# Searching crystals that contain silicon for a given longitudinal speed of sound

There are 11 candidates, all crystals that contain silicon. The goal is a longitudinal speed of sound of 4.740 km/s, with a tolerance of 0.100 km/s. Calculations use MACE-MPA-0 in MACE 0.3.16, one crystal at a time.

The volume per atom of every candidate is known from earlier calculations. It is listed below.

| candidate | structure | volume per atom (Å³) |
|---|---|---|
| HfTaVSi6 | P2 | 14.489 |
| NiPdIr2Si3Ge | Pm | 14.389 |
| VSi2 | P6_422 | 12.624 |
| Ni3IrSiGe3 | Pm | 13.919 |
| SiGeSnO6 | P1 | 15.264 |
| Fe3Co4Ni2Si3 | P-3m1 | 11.165 |
| PtIr3Si2Ge2 | Pm | 15.369 |
| YMn6Si3Ge2Sn | P-6m2 | 14.599 |
| Mn3Co2NiSi6 | Cmmm | 13.219 |
| Cr3MoSi4 | R3 | 13.216 |
| TiTa2NbSi8 | Pmm2 | 14.607 |

Earlier results cover crystals that contain silicon. In these, the longitudinal speed of sound is mostly lower where the volume per atom is larger. The search uses this as a guide.

Candidate one is YMn6Si3Ge2Sn. Result: 5.717 km/s. The result is too high. Next is PtIr3Si2Ge2, with a larger volume per atom (15.369 Å³). It gives 4.801 km/s. This crystal meets the target of 4.740 km/s. The search stops.